**Which of the crystals of space group Pmm2 has the maximum zone-centre phonon frequency without LO shift we are after**

Here is the search for a maximum zone-centre phonon frequency without LO shift of 171.6 cm⁻¹, within 20.0 cm⁻¹, among 10 crystals of space group Pmm2. Each candidate was calculated in turn with PBE in CP2K. The table below collects the mean nearest-neighbour distance of the candidates from earlier calculations.

| candidate | mean nearest-neighbour distance (Å) |
|---|---|
| GaInSbN | 2.2534 |
| SrPbPI | 2.9163 |
| GaInSbP | 2.5682 |
| AlInSbN | 2.2118 |
| SiSn | 2.5903 |
| GaInSbAs | 2.6349 |
| CdHgTeSe | 2.7620 |
| GaInAsN | 2.2155 |
| BaTiTe2H2 | 2.3648 |
| Sn4Te2SeS | 2.9681 |

To choose, I relied on what earlier results show for crystals of space group Pmm2: where the mean nearest-neighbour distance is larger, the maximum zone-centre phonon frequency without LO shift is mostly lower.

Starting with AlInSbN, I got a maximum zone-centre phonon frequency without LO shift of 697.5 cm⁻¹.

Too high, so I picked GaInSbAs, whose mean nearest-neighbour distance of 2.6349 Å is larger. Its result was 235.8 cm⁻¹.

Drawing a straight line through the last two points suggests a mean nearest-neighbour distance of roughly 2.6937 Å. The closest remaining candidate is CdHgTeSe, at 2.7620 Å, which gave 158.0 cm⁻¹.

That matches the target of 171.6 cm⁻¹, so the search among the crystals ended here after three runs.